This search targets an effective electron mass of 1.72 mₑ (within 0.01 mₑ) for La4Ti3O12 (R-3), varying the biaxial strain in the (0001) plane. All runs use PBEsol in Quantum ESPRESSO. Runs can be performed at -2.25, -1.5, -0.75 and 0 %, but not at any intermediate setting.

We start at −0.75 %, which gives 1.62 mₑ.

That is below the target. A second run, at 0 %, gives 1.59 mₑ and shows the direction.

Since the value moved away from the target, we turn to −2.25 %, which yields 1.72 mₑ.

The result falls within the tolerance, and no further runs are needed.